Search for a target mean nearest-neighbour distance among crystals that contain aluminium

This section searches 10 crystals that contain aluminium for one whose mean nearest-neighbour distance is 2.3674 Å, within 0.0400 Å. Each candidate is calculated separately with rev-vdW-DF2 in VASP.

For each candidate, the mean atomic mass is known in advance. The values are:

```
candidate    structure  mean atomic mass (u)
AlGaBSb3            Cm                    79
AlBAs2            Amm2                    47
AlInBN3           P3m1                    32
Al3B3AsN5         Amm2                    22
AlGa2B3N6         P3m1                    24
AlB2N3            Fmm2                    15
AlGa3In2Sb6       P3m1                   100
CrAlCl2O2         Pmm2                    30
AlB2N3        P6_3/mcm                    15
Al3NiCuRu         P4mm                    51
```

For crystals that contain aluminium, a higher mean atomic mass has in earlier results usually been accompanied by a larger mean nearest-neighbour distance. The next candidate was selected accordingly.

For the first candidate, Al3B3AsN5, the mean nearest-neighbour distance comes out as 1.6196 Å.

To raise the result, a candidate with a higher mean atomic mass is selected: AlGaBSb3 (79 u), giving 2.3798 Å.

As the result lies within the tolerance, the search ended with this crystal.